**Search over pressure for a target volume per atom in CdPbTeS (P4/mmm)**

This search aimed to find the pressure that brings the volume per atom of CdPbTeS (P4/mmm) to 27.42 Å³, within 0.05 Å³. All runs used PBEsol in SIESTA 5.4.2. The possible settings were 0, 0.5, 1 and 2 GPa, and runs were restricted to these.

Starting at 0.5 GPa, we obtained 27.14 Å³.
Because pressure lowers the volume per atom and the last result was too low, the next setting followed directly: 0 GPa. Its run gave 27.39 Å³.
This was close enough to 27.42 Å³, which ended the search after two runs.